## Searching crystals of space group Imm2 for a target effective hole mass

Among 10 crystals of space group Imm2, you look for an effective hole mass of 0.326 mₑ, with a tolerance of 0.040 mₑ. The calculations run one by one in FLEUR MaX-R8.1 with WC. The crystal structures were relaxed with PBEsol before these calculations. Earlier calculations give the band gap for every candidate. We collect these values in the following table.

| candidate | band gap (eV) |
|---|---|
| AlGaInP3 | 1.4 |
| TaNbN2 | 0.4 |
| YScGaN3 | 0.9 |
| Sc2AlN3 | 2.3 |
| CaHfAl2O6 | 4.2 |
| GaB2P3 | 0.4 |
| Al2GaP2N | 0.8 |
| YScAlN3 | 0.5 |
| ScGaInN3 | 1.1 |
| Al2GaSbP2 | 0.7 |

Past results for crystals of space group Imm2 guide the search. In these crystals a larger band gap mostly means a larger effective hole mass.

First you compute YScGaN3 and get 0.572 mₑ.

To bring the value down, you take TaNbN2, with a smaller band gap (0.4 eV), and obtain 0.163 mₑ.

That is too low, so the next candidate has a larger band gap: Al2GaP2N, with 0.8 eV. It gives 0.314 mₑ.

That matches the target of 0.326 mₑ, and the search ends after three runs.